## Target lattice parameter a of Al3Ga5As8 (Cm): determination of the pressure

At which pressure does the lattice parameter a of Al3Ga5As8 (Cm) reach 26.550 Å, within 0.040 Å? Calculations with r2SCAN in GPAW 26.7.0 answer this. Calculations are available only at 0, 2, 4 and 8 GPa.

A first run at 0 GPa yields 27.287 Å. With the value too high and given that pressure usually shortens the lattice parameters, the next run uses 4 GPa. It gives 26.868 Å. A straight line through the last two runs reaches the target at about 7.0 GPa. The nearest available setting, 8 GPa, gives 26.529 Å. The result is within the tolerance, so the search stops here, after three runs.